I looked for a crystal among 10 crystals with the Heusler structure with a Fermi velocity of 5.82 ×10⁵ m/s within 0.10 ×10⁵ m/s, calculating one candidate at a time with PBE in SIESTA 5.4.2. The crystal structures had been relaxed with PBEsol before these calculations.

Below is the mean atomic mass of each candidate, which is already known.

```
candidate  mean atomic mass (u)
LiTiIr2                     110
TiAlRu2                      69
Mn2CoRh                      68
TiNbMo2                      83
Fe2CoRh                      68
MnGaCo2                      61
BeCo2Ge                      50
Ru2SiGe                      76
Co2NiGe                      62
MnNi2Sb                      74
```

The choice of candidates rests on earlier results for crystals with the Heusler structure: those with a higher mean atomic mass mostly have a higher Fermi velocity.

For MnGaCo2, the first candidate, the result is 2.08 ×10⁵ m/s. The value is too low, so a higher mean atomic mass is needed. TiNbMo2, at 83 u, gives 5.11 ×10⁵ m/s. Too low. I moved to a higher mean atomic mass with LiTiIr2 (110 u), which gives 5.86 ×10⁵ m/s. This is the crystal I was looking for, so the search ends here.